The aim here is to find the pressure at which Li2NbBiO6 (P4/m) attains a lattice parameter c of 3.9540 Å, to within 0.0050 Å. The answer comes from calculations with r2SCAN+SOC, run in the unnamed code. Calculations are available only at the following settings: 0, 4, 8 and 16 GPa.

Starting at 0 GPa gives a value of 4.0060 Å.

It is well established that pressure usually shortens the lattice parameters. As the current result was too high, the setting 4 GPa was the sensible next choice, and it returned 3.9787 Å.

A straight line through the previous two results meets the target at approximately 7.6 GPa. Running at the nearest available setting, 8 GPa, gives 3.9543 Å.

This meets the target within the tolerance, and three runs were needed in all.